Which biaxial strain in the (111) plane gives ZnO (zinc blende) a density of 5.456 g/cm³, within 0.010 g/cm³? Runs with PET-OMAD-S in UPET settle the question. Calculations are available only at the following settings: 0, +1.5, +3 and +4.5 %.

The run at 0 % comes first and gives 5.729 g/cm³. Because stretching a crystal usually lowers its density and the value so far is too high, +3 % is the setting to try next. It gives 5.547 g/cm³.

A linear estimate from the last two runs points to about +4.5 %. The closest setting available is +4.5 %, which gives 5.460 g/cm³. With this value inside the tolerance, the search is complete after three runs.